## Finding the biaxial strain in the (001) plane that gives BaFeCoAs2 (I-4m2) a chosen volume per atom

The task is to find the biaxial strain in the (001) plane at which the volume per atom of BaFeCoAs2 (I-4m2) reaches 19.66 Å³, within 0.02 Å³. We answer this with MACE-MPA-0 calculations in MACE 0.3.16. Runs are limited to -2, -1, 0, +1 and +2 %, and no other setting can be chosen.

At +2 %, the first calculation gives 19.94 Å³.

The next run uses +1 %. It was chosen because the value so far is too high and because stretching a crystal usually gives it more volume. The result is 19.86 Å³.

The last step went the right way but not far enough, so the next run is at 0 %, further on. It gives 19.77 Å³.

A linear estimate based on the last two runs points to about -1.2 %. At -1 %, the closest setting available, we obtain 19.67 Å³.

With that, the target is reached within the tolerance and the workflow stops.